Target: a mean nearest-neighbour distance of 2.0590 Å within 0.0200 Å. Candidates: 11 crystals of space group Pm. Calculations: PET-OMat-S, UPET, one at a time.

The mean atomic mass of each candidate is already known:

| candidate | mean atomic mass (u) |
|---|---|
| AlIn2BN4 | 40.43 |
| Al7GaP4N4 | 27.41 |
| Y4Sc2InBN8 | 42.70 |
| Ge2Sn6Te2Se5S | 96.23 |
| SiGe5SnC5 | 47.50 |
| TaSiC2 | 58.26 |
| Si2GeSnC4 | 36.94 |
| Fe2Co2BC | 42.06 |
| Al2Ga2PN3 | 33.30 |
| Co10NiRh5 | 72.66 |
| Hf2TiSi4Ge | 73.73 |

Trend for crystals of space group Pm from earlier results: higher mean atomic mass, mostly larger mean nearest-neighbour distance. The candidates are chosen accordingly.

Run 1, Co10NiRh5: 2.5000 Å. Too high. Next candidate, lower in mean atomic mass: Y4Sc2InBN8 (42.70 u), with 2.0566 Å. This meets the target of 2.0590 Å, so the search ends with this crystal.